**The density of crystals of four elements and the search for a match**

Which of 11 crystals of four elements comes to a density of 6.165 g/cm³, within 0.200 g/cm³, is found by calculating the candidates one after another with SevenNet-l3i5 in SevenNet 0.13.0.

The following table shows the mean atomic mass of each candidate, a property available before the search begins.

```
candidate	structure	mean atomic mass (u)
Nb2WCN2	Cm	68
Ti6TaNbSi8	Pmm2	49
LiPbOF	P4/nmm	62
CoRuSi2Sb2	R3m	77
ZrHfSiC	R3m	77
YSc2Ga2N5	I-4m2	39
ZrHf2GeO8	Amm2	54
AlCu2IN2	I-4m2	51
Li4AlGa3O8	P1	24
Ti2TaNb2N5	C2/m	53
AlInFe2Co4	P4/nmm	61
```

The choice of candidates is guided by what earlier results show for crystals of four elements: a higher mean atomic mass usually comes with a higher density.

First in line is AlInFe2Co4, with a result of 8.138 g/cm³.

The result is above the target. Turning to a crystal with a lower mean atomic mass, we pick Ti6TaNbSi8 (49 u) and get 5.397 g/cm³.

The result is below the target. Turning to a crystal with a higher mean atomic mass, we pick ZrHf2GeO8 (54 u) and get 7.910 g/cm³.

A straight line through the last two results puts the target at a mean atomic mass of about 51 u. Of the candidates left, AlCu2IN2 comes nearest (51 u), and it gives 6.212 g/cm³.

This is close enough to the target of 6.165 g/cm³, so this crystal is the one the search was looking for, found after four runs.